Selection of a crystal with a required band gap from crystals of three elements

The question addressed here is which of 9 crystals of three elements reaches a band gap of 2.69 eV, with a tolerance of 0.09 eV. It is answered by calculating the band gap with TASK in GPAW 26.7.0, candidate by candidate. The calculations start from structures that had already been relaxed at the r2SCAN level. The following table lists the candidates together with their mean atomic mass, which is already known.

| candidate | mean atomic mass (u) |
|---|---|
| TiGeO4 (I4_1/a) | 30.7 |
| Sc2BN3 (P6_3mc) | 23.8 |
| CsGeI3 (cubic perovskite) | 117.2 |
| NaPC (Pmmn) | 22.0 |
| AgBSe2 (I-42d) | 69.2 |
| AlInP2 (I-42d) | 50.9 |
| ZnSiN2 (Pna2_1) | 30.4 |
| InAlN2 (I-42d) | 42.5 |
| Ca2SeS (P-4m2) | 47.8 |

Previous results for crystals of three elements suggest that the band gap is mostly smaller when the mean atomic mass is higher, and the candidates are chosen accordingly.

CsGeI3 is taken as the starting candidate, and its band gap is found to be 0.71 eV. Too low. The search turns to AgBSe2, whose mean atomic mass of 69.2 u is lower, and finds 2.77 eV. This is close enough to the target of 2.69 eV, and the search concludes with this crystal after two runs.